We calculate the mean nearest-neighbour distance of Mg (hcp) with PBEsol in VASP 6.6.1 at several values of the share of Mg replaced by Al until it equals 3.1623 Å within 0.0200 Å. Runs are possible only at 0, 37.5, 62.5, 87.5 and 100 %.

Start at 87.5 %, which gives 2.8466 Å. This is too low. To find the direction, a second run at 62.5 % gives 2.8874 Å.

Right direction, not far enough, so 37.5 % is next: 2.9826 Å. The trend is right but too small, so 0 % follows and gives 3.1620 Å. The target of 3.1623 Å is met within the tolerance, and the search stops here.